### Which strain along [001] under uniaxial stress gives W2Mo3 (C2/m) the right density

So, for W2Mo3 (C2/m): which strain along [001] under uniaxial stress brings its density to 13.59 g/cm³, to within 0.01 g/cm³? We'll work it out with PBE, using GPAW 26.7.0. The runs are limited to -1, 0, +1 and +2 %, with nothing in between.

At +1 %, the result is 13.64 g/cm³. So far the result is too high. The physics helps here: stretching a crystal usually lowers its density. Following that, we pick +2 %, which comes out at 13.59 g/cm³. That's within the tolerance of the target, so we can stop here.